Calculations with PBE in Quantum ESPRESSO 7.5, made for one candidate at a time, are to find which of 13 crystals that contain silicon has a band gap of 2.69 eV, within 0.20 eV.

From earlier calculations, the mean nearest-neighbour distances of the candidates are as follows.

| candidate | mean nearest-neighbour distance (Å) |
|---|---|
| Ta3MoSi4Ge4 (I4mm) | 2.707 |
| Zr6AlSiC4 (P-6m2) | 2.402 |
| Zr2HfSiO8 (Cmm2) | 1.937 |
| Co2RuSi6 (P-3m1) | 2.307 |
| Zr3SiO8 (P2/m) | 1.968 |
| Cd2SiO4 (I4/mmm) | 1.949 |
| TiSi2O6 (C2) | 1.653 |
| CoNiRu2Si4 (Pm) | 2.358 |
| Ti4Si3Ge (P2/m) | 2.618 |
| W3MoSi7Ge (I4mm) | 2.609 |
| Si3N4 (P31c) | 1.740 |
| Si4GeC5 (Cm) | 1.901 |
| SiGe (zinc blende) | 2.424 |

The choice of candidates rests on earlier results for crystals that contain silicon: in these, a larger mean nearest-neighbour distance usually comes with a smaller band gap. The search starts with Ti4Si3Ge, which gives 0.00 eV. This is too low, so a crystal with a smaller mean nearest-neighbour distance comes next: Cd2SiO4, with a mean nearest-neighbour distance of 1.949 Å. It gives 0.44 eV. To raise the value, a crystal with a smaller mean nearest-neighbour distance is needed. TiSi2O6, with 1.653 Å, gives 4.16 eV. A straight line through the last two results suggests a mean nearest-neighbour distance near 1.770 Å. Si3N4, at 1.740 Å, is the nearest remaining candidate and yields 4.68 eV. With Si3N4, the value moved away from the target instead of toward it. Evidently the mean nearest-neighbour distance is not the only factor, and the search goes on. To bring the value down, a crystal with a larger mean nearest-neighbour distance is needed. Zr2HfSiO8, with 1.937 Å, gives 2.59 eV. The value matches 2.69 eV within the tolerance, so this is the crystal sought.